For ZrHfP2Cl2 (single layer), I searched for the share of Cl replaced by I that sets its mean nearest-neighbour distance to 2.599 Å, within 0.006 Å, using PBEsol in VASP. The settings available to me were limited to 0, 25, 50, 75 and 100 %.

At 75 %, the result is 2.628 Å. Too high, but a single run does not show which way the value moves. A second run at 25 % gives 2.572 Å. Drawing a straight line through the last two results, I expect the target near 49 %. I ran the closest available setting, 50 %, and got 2.598 Å. That is close enough to the target of 2.599 Å, so the search ends after three runs.